Screening crystals of space group P6_3mc for a target maximum zone-centre phonon frequency without LO shift

One of 12 crystals of space group P6_3mc is wanted whose maximum zone-centre phonon frequency without LO shift is 740 cm⁻¹ within 20 cm⁻¹. The maximum zone-centre phonon frequency without LO shift comes from PET-OMat-S runs in UPET, one crystal per run. Previous calculations provide the mean nearest-neighbour distance for each candidate, shown in the table.

| candidate | mean nearest-neighbour distance (Å) |
|---|---|
| LiCdSb | 2.89 |
| TaSiC2 | 1.97 |
| LiYGe | 2.72 |
| VSbC2 | 2.03 |
| LiMgSb | 2.86 |
| La4MgS6O | 2.56 |
| TaBC2 | 1.79 |
| VBC2 | 1.75 |
| ZnPbTe2 | 2.80 |
| La4MnS6O | 2.52 |
| NbNiGe | 2.49 |
| Si3GeC2 | 1.99 |

Guide for the choice: in earlier results for crystals of space group P6_3mc, the maximum zone-centre phonon frequency without LO shift was mostly lower where the mean nearest-neighbour distance was larger. The first candidate is La4MgS6O, with a maximum zone-centre phonon frequency without LO shift of 360 cm⁻¹. Below the target. Next is TaSiC2, whose mean nearest-neighbour distance is smaller at 1.97 Å, with a result of 722 cm⁻¹. This crystal matches the target value 740 cm⁻¹, so the search stops after two runs.